# Search over pressure for a target Fermi velocity in MoP (WC type)

At which pressure does the Fermi velocity of MoP (WC type) come to 7.1 ×10⁵ m/s, within 0.1 ×10⁵ m/s? We answer this with calculations using r2SCAN in the unnamed code. We restrict the calculations to the settings 0, 4, 8 and 16 GPa, since the setup admits no others.

We begin with a run at 0 GPa. It gives 6.4 ×10⁵ m/s.

The first run uses the outermost setting and returns a value that is too low, so every remaining candidate lies on one side of it. The next run uses 4 GPa and gives 6.6 ×10⁵ m/s.

The last two runs define a line that meets the target at roughly 14.0 GPa. We take the nearest setting, 16 GPa, and get 7.1 ×10⁵ m/s.

That meets the tolerance, so no further run is needed.